We want to find, among 13 crystals of space group I-4 that contain nitrogen, a crystal with a minimum direct gap of 2.789 eV, allowing 0.100 eV either way. The minimum direct gap is calculated one candidate after another with PBEsol in VASP 6.6.1. The table below lists, for each candidate, the formation energy obtained in earlier calculations.

| candidate | formation energy (eV/atom) |
|---|---|
| Zn2GaPN4 | -0.5741 |
| GaInB2N4 | -0.5700 |
| Ga2CdGeN4 | -0.2995 |
| Ca2SiGeN4 | -1.0875 |
| KH2N | -0.3926 |
| HfSi5N8 | -1.1467 |
| AlIn2BN4 | -0.5525 |
| NaLiAsPN4 | -0.4886 |
| Ca2TiGeN4 | -1.0911 |
| LiH2N | -0.5770 |
| YGaIn2N4 | -0.5058 |
| ZrSi5N8 | -1.1166 |
| NaH2N | -0.4093 |

For crystals of space group I-4 that contain nitrogen, earlier results indicate that formation energy and minimum direct gap mostly run against each other. A higher formation energy tends to mean a smaller value of minimum direct gap, and we let this steer the search.

We start with NaH2N, for which the calculation gives 2.050 eV. We are below the target and therefore move to a lower formation energy. For LiH2N, at -0.5770 eV/atom, we find 3.438 eV. A linear estimate from the last two points places the target at a formation energy of roughly -0.4986 eV/atom. We therefore take YGaIn2N4 (-0.5058 eV/atom), the nearest of those left, and obtain 1.248 eV. The straight line through the two latest results meets the target at a formation energy of about -0.5559 eV/atom. Among the remaining crystals AlIn2BN4, with -0.5525 eV/atom, is closest, and its result is 1.485 eV. That falls short, so we pick a candidate with a lower formation energy, namely Zn2GaPN4 (-0.5741 eV/atom), which yields 2.937 eV. The value lies above the target, so the next candidate should have a higher formation energy. We take GaInB2N4, with -0.5700 eV/atom, and obtain 2.856 eV. With this result the search ends, since the crystal matches the target of 2.789 eV.